Memo: density requirement and candidate selection among crystals that contain sulfur

This memo reports a search among 12 crystals that contain sulfur for one with a density of 3.89 g/cm³, to within 0.10 g/cm³. Candidates are calculated one after another with SevenNet-l3i5 using SevenNet. Each candidate's mean atomic mass is available beforehand, as listed here.

| candidate | structure | mean atomic mass (u) |
|---|---|---|
| KMnS2 | C2/c | 39.5 |
| TlS | I4/mcm | 118.2 |
| Hg4TeS3 | P-4m2 | 128.3 |
| Cd6Te4SeS | P3 | 108.0 |
| Zn5Hg2SeS6 | R3m | 71.4 |
| CsLuSeS | P2_1/m | 104.7 |
| YNbS2O2 | P-4m2 | 46.3 |
| CdPbSeS | I-4m2 | 107.7 |
| Mg3ZnSe2S2 | P4/mmm | 45.0 |
| SnSeS | P4/mbm | 76.6 |
| ScTaPb2S6 | C2/m | 83.3 |
| ScS | rock salt | 38.5 |

Earlier results for crystals that contain sulfur show that those with a higher mean atomic mass mostly have a higher density. This guides the choice of candidates.

1. Run 1: ScS, with 3.59 g/cm³.
2. Since the result falls short, Mg3ZnSe2S2 is chosen for its higher mean atomic mass of 45.0 u. Result: 3.92 g/cm³.

Since this crystal fits, the search stops after two runs.